The biaxial strain in the (001) plane is sought at which the strain normal to the plane of TiO2 (C2/m) reaches -1.00 %, within 0.20 %. This is answered by calculations with LDA in CP2K 2026.2. Available settings: -3, -1.5, +1.5 and +3 %. No other settings can be run.

The first run is made at +3 %. It gives -1.99 %. The present value is too low. The side to search is set by a known relation: a crystal that is stretched in a plane usually gets thinner across it. Accordingly -1.5 % is used. It yields 1.20 %. From a linear estimate, the target is expected near +1.6 %. So +1.5 % is used, as the closest setting. The result is -1.04 %. The tolerance is met, so no further runs are needed.